A wanted Young's modulus for CrPd4 (I4/m) by adjusting the share of Pd replaced by Pt

Calculations with r2SCAN in the unnamed plane-wave code are used to find the share of Pd replaced by Pt at which the Young's modulus of CrPd4 (I4/m) equals 191.18 GPa within 3.00 GPa. The choice is limited to 0, 25, 62.5, 75 and 100 %, since calculations are possible at these settings and at no others.

The first run, at 62.5 %, gives 172.84 GPa. Too low, but the direction is not yet clear from a single run. A second run at 0 % gives 125.52 GPa. The last two runs, joined by a straight line, point to about 87 %. At 75 %, the nearest available setting, the result is 182.83 GPa. The result moved the right way, though not far enough. At 100 %, the next run gives 192.75 GPa. That result is within the tolerance, and the search stops after four runs.